This section describes a search for the strain along [0001] under uniaxial stress that brings the band gap of GeTe (R3m) to 0.207 eV, with a tolerance of 0.005 eV. All runs use LDA+SOC in GPAW. Prior to these calculations, all structures were relaxed with r2SCAN. Runs are restricted to the settings 0, +1.2, +2.4 and +3.6 %.

The search is started at 0 %, where 0.307 eV is found. Because the first run was placed at the end of the available range and its value was too high, the search is restricted to the settings on one side. The next run uses +1.2 %, and 0.275 eV is obtained.

A straight line through the last two runs reaches the target at about +3.8 %. The nearest available setting, +3.6 %, is used next and gives 0.208 eV. This is within the tolerance around the target of 0.207 eV, and the search is ended after three runs.